Screening films that contain oxygen for a wanted work function

Target: a work function of 5.82 eV, within 0.10 eV, for one of 12 films that contain oxygen. Calculations are done one at a time with PBE in the unnamed code. Known mean nearest-neighbour distance values for the candidates, from earlier calculations:

| candidate | crystal structure | film | mean nearest-neighbour distance (Å) |
|---|---|---|---|
| Na2LiRh3O6(010) | C2/m | 14.1 Å | 2.101 |
| YTiO3(100) | Pnma | 11.4 Å | 2.034 |
| MgZnO2(100) | Cmmm | 11.8 Å | 1.935 |
| Ba2PdO3(100) | Immm | 5.8 Å | 2.187 |
| Ba6Pd5Pb4O15(100) | – | 10 Å, Pb at the surface | 2.198 |
| TiNb3O8(010) | Cmmm | 10.4 Å | 1.959 |
| EuGdO2(11-20) | R3m | 5.7 Å | 2.207 |
| NaCuO2(010) | C2/m | 5.5 Å | 1.932 |
| HfNbO4(001) | I4_1/a | 10.4 Å | 1.993 |
| Ti4O5(100) | I4/m | 13.3 Å | 2.011 |
| IrMoO5(010) | Amm2 | 9.9 Å | 1.881 |
| IrWO4(001) | P2_1/c | 5.2 Å | 1.888 |

For films that contain oxygen, earlier results link a larger mean nearest-neighbour distance with a smaller work function in most cases. Candidates are picked with this in mind.

1. Beginning with Ba6Pd5Pb4O15(100) gives 4.01 eV.
2. The result lies below the target. The next candidate therefore has a smaller mean nearest-neighbour distance: Ti4O5(100), at 2.011 Å, which gives 2.61 eV.
3. The result for Ti4O5(100) moved away from the target, against the rule of thumb. So the mean nearest-neighbour distance is not all that counts. To bring the value up, IrWO4(001) is chosen (mean nearest-neighbour distance 1.888 Å, smaller). Result: 5.75 eV.

This crystal fits the target, and the search ends after three runs.